Objective: identify which of 10 films with (10-10) faces that contain silicon has a surface energy of 1.828 J/m², within 0.050 J/m². The surface energy is calculated with PBE in the unnamed plane-wave code, one candidate at a time.

Candidate mean nearest-neighbour distances from earlier calculations are tabulated below.

```json
[
  {"candidate": "SiSnC2(10-10)", "crystal structure": "P6_3mc", "film": "14.5 Å", "mean nearest-neighbour distance (Å)": 1.9445},
  {"candidate": "Ni3W2Si(10-10)", "crystal structure": "P6_3/mmc", "film": "8.2 Å", "mean nearest-neighbour distance (Å)": 2.4202},
  {"candidate": "NiPdSi(10-10)", "crystal structure": "P-62m", "film": "5.3 Å", "mean nearest-neighbour distance (Å)": 2.3320},
  {"candidate": "PdPtSi(10-10)", "crystal structure": "P-62m", "film": "5.6 Å", "mean nearest-neighbour distance (Å)": 2.4061},
  {"candidate": "TiReSi(10-10)", "crystal structure": "P-62m", "film": "13.8 Å", "mean nearest-neighbour distance (Å)": 2.5016},
  {"candidate": "NbReSi(10-10)", "crystal structure": "P-62m", "film": "17.9 Å", "mean nearest-neighbour distance (Å)": 2.5277},
  {"candidate": "Co2NiSi6(10-10)", "crystal structure": "P-3m1", "film": "6.6 Å", "mean nearest-neighbour distance (Å)": 2.2864},
  {"candidate": "TiCoSi(10-10)", "crystal structure": "P-62m", "film": "20.9 Å", "mean nearest-neighbour distance (Å)": 2.4103},
  {"candidate": "SiGe2Pb3C6(10-10)", "crystal structure": "P31m", "film": "15.6 Å", "mean nearest-neighbour distance (Å)": 2.0085},
  {"candidate": "SiO2(10-10)", "crystal structure": "P3_121", "film": "7.2 Å", "mean nearest-neighbour distance (Å)": 1.5693}
]
```

Guide for films with (10-10) faces that contain silicon: a larger mean nearest-neighbour distance mostly means a higher surface energy, according to earlier results.

Starting with TiReSi(10-10), the calculated surface energy is 2.751 J/m².

The last value is too high. Moving to a smaller mean nearest-neighbour distance, the next candidate is SiGe2Pb3C6(10-10), with 2.0085 Å. It gives 0.940 J/m².

From a straight line through the two latest results, the target corresponds to a mean nearest-neighbour distance of about 2.2503 Å. The next candidate is Co2NiSi6(10-10), at 2.2864 Å, with a result of 1.804 J/m².

This crystal satisfies the requirement, so no further candidates are checked. Total: three runs.